Which of 11 crystals that contain fluorine has a minimum direct gap of 6.1 eV, within 0.3 eV? Candidates are run in turn with G0W0@PBE in VASP 6.6.1. Structures used here come from an earlier relaxation with PBEsol. The table below gives the mean atomic mass of every candidate, known in advance.

```
candidate,structure,mean atomic mass (u)
KAuF6,R-3m,44
Ag2SiF6,Fm-3m,40
KSrCO3F,P-6m2,29
NaBiF6,Fm-3m,43
CaZnAsF,P4/nmm,50
CsTlSnF6,P3m1,63
NaSbF6,Fm-3m,32
MgF2,P3_121,21
NaBrF2,R-3m,35
CsMgF3,cubic perovskite,43
BaZnAsF,P4/nmm,74
```

Among crystals that contain fluorine, a higher mean atomic mass has mostly gone with a smaller minimum direct gap in earlier results, and the search uses this to choose the next candidate.

First candidate: CaZnAsF. Calculated minimum direct gap: 1.9 eV. This is too low, so a crystal with a lower mean atomic mass is next: KSrCO3F, with 29 u. It gives 6.8 eV. Linear estimate from the last two points: mean atomic mass about 32 u. The closest remaining candidate is NaSbF6, at 32 u, which yields 10.0 eV. NaSbF6 deviates from the expected trend: its value moved away from the target. Mean atomic mass alone does not determine the outcome. Continuing. Since the result is above target, KAuF6 is chosen for its higher mean atomic mass of 44 u. It gives 5.9 eV. This crystal meets the target, and no further candidates need to be checked.